We want to find the biaxial strain in the (001) plane at which the density of CoCu4IrWMo (Amm2) comes to 12.703 g/cm³, to within 0.010 g/cm³, using PBEsol calculations in VASP 6.6.1. The calculations can be done at -1, -0.5, 0, +0.5 and +1 % and at no other settings.

The first run, at −0.5 %, gives 12.852 g/cm³. Our current value was too high. Physics helps here: stretching a crystal usually lowers its density. That fixes the side of the next setting, +0.5 %, and the run there gave 12.751 g/cm³. Drawing a straight line through the last two results puts the target at roughly +0.98 %. The next run was therefore at +1 %, the nearest available setting, and gives 12.696 g/cm³. That meets the target of 12.703 g/cm³ within the tolerance, which ends the search after three runs.